The target is a maximum zone-centre phonon frequency without LO shift of 757.1 cm⁻¹, with a tolerance of 10.0 cm⁻¹, and the candidates are 12 crystals that contain barium. Their maximum zone-centre phonon frequency without LO shift is calculated one by one with MACE-MPA-0+D3(BJ) in MACE.

The following table gives the mean atomic mass of each candidate, which is known beforehand.

```
candidate                  mean atomic mass (u)
BaSnO3 (cubic perovskite)                  60.8
Ba3Ti2SnO9 (Cmmm)                          51.4
Ba2SeS (P4/mmm)                            96.4
BaTiSO2 (Pmm2)                             49.9
BaSrP4O12 (P2/m)                           30.0
BaCu4PbO4 (I-4m2)                          66.3
Ba2CaB2O6 (R-3m)                           39.3
BaHfN2O8 (P-3m1)                           39.3
Ba2LaTaO6 (R-3)                            69.1
BaCaHf2O6 (I-42m)                          63.0
BaHfAl2O6 (P4/mmm)                         46.6
Ba3HfTi2O9 (Cmmm)                          55.3
```

Earlier results suggest a useful rule for crystals that contain barium: where the mean atomic mass is higher, the maximum zone-centre phonon frequency without LO shift is mostly lower. The search followed this rule in choosing candidates.

For BaHfN2O8, the first candidate, the maximum zone-centre phonon frequency without LO shift is 947.5 cm⁻¹.

Since the result lies above the target, the next candidate should have a higher mean atomic mass. This is Ba3HfTi2O9, with 55.3 u, and its calculation gives 762.0 cm⁻¹.

This crystal therefore meets the target of 757.1 cm⁻¹, and no further candidates need to be examined.